Control of maximum zone-centre phonon frequency without LO shift in TaS2 (single layer) by biaxial strain in its plane

This study identifies, by calculation, the biaxial strain in its plane required for the maximum zone-centre phonon frequency without LO shift of TaS2 (single layer) to equal 386.52 cm⁻¹ within 0.40 cm⁻¹. All runs use PBE as implemented in CP2K. No settings other than -1.5, -0.75, 0, +0.75 and +1.5 % were included in the calculations.

A first run is performed at 0 % and gives 385.42 cm⁻¹. This falls short of the target, and a single run does not indicate the direction of change, so a second run is performed at +1.5 %, giving 381.44 cm⁻¹.

A linear estimate from the two latest runs gives approximately -0.41 %. Running at the nearest available setting, -0.75 %, yields 387.51 cm⁻¹. Although the results for the adjacent settings -0.75 % and 0 % enclose the target of 386.52 cm⁻¹, neither is sufficiently close. The search therefore ends without a match, the best result being 387.51 cm⁻¹ for -0.75 %. Interpolating linearly gives an estimate of roughly -0.39 %.